### Search over biaxial strain in the (11-20) plane for a chosen mean nearest-neighbour distance of Al2AsP (R3m)

At what biaxial strain in the (11-20) plane does the mean nearest-neighbour distance of Al2AsP (R3m) come to 2.408 Å within 0.001 Å? I determined this with PBEsol calculations in Quantum ESPRESSO. The available runs cover 0, +0.5, +1 and +1.5 % and nothing in between.

My first calculation is at +0.5 %. It gives 2.402 Å.

With the value too low, I used what is known from physics: stretching a crystal usually moves its atoms apart. That pointed me to +1 %, and the run gave 2.407 Å. That is close enough, so no further runs were needed.